Target for this search: an effective electron mass of 0.15 mₑ, within 0.02 mₑ, among 16 crystals that contain tin. The candidates are calculated one by one with PBEsol in CP2K 2026.2. The table below lists the minimum direct gap of the candidates, taken from previous calculations.

| candidate | structure | minimum direct gap (eV) |
|---|---|---|
| HfSnPb2O6 | I4mm | 2.6 |
| GeSnO4 | P2_1/c | 0.5 |
| Mg2SiSnN4 | I-4 | 2.6 |
| La2SnPbO6 | R-3 | 2.9 |
| BaZr2SnO6 | Pmm2 | 2.9 |
| BaCaSn2O6 | Amm2 | 1.1 |
| SnSiO4 | C2 | 3.1 |
| Cd4SiSnO8 | F-43m | 0.4 |
| Hf2SiSnO8 | I-4m2 | 3.4 |
| Ti2Ge3SnO9 | P4/mmm | 2.0 |
| SiGe2SnO8 | Immm | 1.4 |
| HfPdSn | half-Heusler | 1.3 |
| HfSi2SnO8 | I-4m2 | 2.7 |
| TiGe2SnO6 | Fm-3m | 1.8 |
| GeSnO4 | P312 | 2.2 |
| Cs2SnPbI6 | P4/mmm | 0.6 |

For crystals that contain tin, previous results indicate that the effective electron mass is mostly larger when the minimum direct gap is larger. This is used to order the candidates. The search began with Mg2SiSnN4. Its effective electron mass came out as 0.26 mₑ. The result exceeds the target. The next candidate is therefore GeSnO4 (P312), whose minimum direct gap is smaller at 2.2 eV. Its result was 0.45 mₑ. For GeSnO4 (P312), the result moved in the wrong direction. This shows that the minimum direct gap is not all that matters. The search continues with the remaining candidates. As the value is too high, the search moved to a smaller minimum direct gap, choosing BaCaSn2O6 (1.1 eV). The calculation gave 0.15 mₑ. The result matches the target of 0.15 mₑ, so this is the crystal that was looked for. The search took three runs.